The biaxial strain in its plane at which MgSnO2 (single layer) reaches a chosen mean nearest-neighbour distance

The question was at which biaxial strain in its plane the mean nearest-neighbour distance of MgSnO2 (single layer) comes to 2.018 Å, within 0.001 Å. I answered it by calculations with PBE in VASP 6.6.1. Only the settings -2, -1, 0, +1 and +2 % can be run, and no values in between.

The calculation at +1 %, the first of the series, gave 2.022 Å. This value is too high. As one run does not show which way to go, I tried -1 % next, which gave 2.026 Å. A linear estimate based on the last two runs gives about +3.0 %, so I took the nearest available setting, +2 %. It gave 2.018 Å. As this is within the tolerance, no further runs were needed. The search took three runs in total.